Finding a crystal with a given Fermi velocity among crystals of space group P-4m2

Question: which of 14 crystals of space group P-4m2 has a Fermi velocity of 5.7 ×10⁵ m/s, within 0.2 ×10⁵ m/s? The Fermi velocity is calculated for one candidate at a time with LDA in CP2K.

Known volume per atom per candidate, taken from previous calculations:

```
candidate,volume per atom (Å³)
Ni2NF,9.60
AlSbP2,23.97
MoSiC2,11.37
Si2GeC,14.53
AlSbAs2,26.79
GaSbN2,14.46
CrCuTe2,25.70
ZnCuO2,11.24
In2SbN,23.20
Ni2BrN,14.12
GaBiN2,15.36
Ni2NCl,11.96
MnFeTe2,20.82
Ga2SbN,18.08
```

Earlier results for crystals of space group P-4m2 show that a larger volume per atom mostly goes with a higher Fermi velocity. This guides the choice of the next candidate.

First candidate: Ni2NCl, with a Fermi velocity of 1.5 ×10⁵ m/s. Being below the target, this result points to a crystal with a larger volume per atom. AlSbAs2, whose volume per atom is 26.79 Å³, gives 5.6 ×10⁵ m/s. The target was 5.7 ×10⁵ m/s, and this crystal meets it. Search stopped after two runs.